This search covers 12 crystals of three elements. The aim is a minimum direct gap of 1.08 eV, with a tolerance of 0.20 eV, and the minimum direct gap is computed with RPBE+D3 in GPAW 26.7.0 for one candidate at a time. We did not relax the structures with the same method. They had been relaxed with PBE before these calculations. The candidates and their known mean atomic mass are listed in the table.

| candidate | mean atomic mass (u) |
|---|---|
| MgZn5S6 (Cm) | 45.30 |
| SrSb2O6 (P-31m) | 47.46 |
| LaGaO3 (cubic perovskite) | 51.33 |
| KSrCl3 (P4/mbm) | 46.61 |
| MgZn5O6 (Cm) | 37.27 |
| NaBiO2 (C2/c) | 65.99 |
| LiHF2 (R-3m) | 11.49 |
| Mg2Al2O5 (P-1) | 20.29 |
| GeSnN2 (Ima2) | 54.84 |
| SnSiO4 (P2_1) | 35.13 |
| Mg2B2O5 (P-1) | 16.69 |
| Li2AgF3 (P6_3/mcm) | 29.79 |

We let earlier results guide the search. For crystals of three elements, those with a higher mean atomic mass have mostly shown a smaller minimum direct gap.

For the first candidate, Li2AgF3, the result is 2.09 eV. That is too high, so the next candidate should have a higher mean atomic mass. We chose MgZn5O6, whose mean atomic mass is 37.27 u, and it gives 1.18 eV. The result lies close enough to 1.08 eV, which makes this crystal the one we wanted. The search ended after two runs.